**Tuning the in-plane stress of GaS (R-3m) through the biaxial strain in the (0001) plane**

The in-plane stress of GaS (R-3m) is to be brought to -3.6 GPa, within 0.3 GPa, by choosing the biaxial strain in the (0001) plane. Calculations use PBE+D3(BJ) in GPAW 26.7.0. Only the settings -2.4, -1.2, +1.2 and +2.4 % are available for calculation.

The first run, at -1.2 %, gives -1.6 GPa. The last result was too high. The relevant physical fact is that more stretching needs more tensile stress. Accordingly, -2.4 % was chosen next. This run gave -3.4 GPa. This result matches the target of -3.6 GPa within the tolerance. The search ends here, after two runs.